The target is a formation energy of -0.348 eV/atom, with a tolerance of 0.008 eV/atom, among 9 crystals that contain indium. Each candidate is calculated in turn with PBE in CP2K.

Earlier calculations give the mean nearest-neighbour distance for every candidate, as listed here.

| candidate | structure | mean nearest-neighbour distance (Å) |
|---|---|---|
| AlIn3As3P | Pm | 2.54 |
| NaInPCl | P-6m2 | 2.61 |
| Al3In2As4N | R3m | 2.38 |
| InP | WC type | 2.82 |
| In4AsP3 | I2_12_12_1 | 2.60 |
| AlInSbAs | Pmm2 | 2.62 |
| InCuSe2 | C2/m | 2.70 |
| Ga5InAs4P2 | Pm | 2.46 |
| In4Sb2AsP | P222 | 2.72 |

Within crystals that contain indium, earlier results point to a higher formation energy for those with a larger mean nearest-neighbour distance, in most cases. This serves as a guide in the search.

The search begins with AlIn3As3P, which gives -0.312 eV/atom. That is too high, so a crystal with a smaller mean nearest-neighbour distance comes next: Ga5InAs4P2, with 2.46 Å. It gives -0.344 eV/atom. This is the crystal that was looked for, so the search ends here.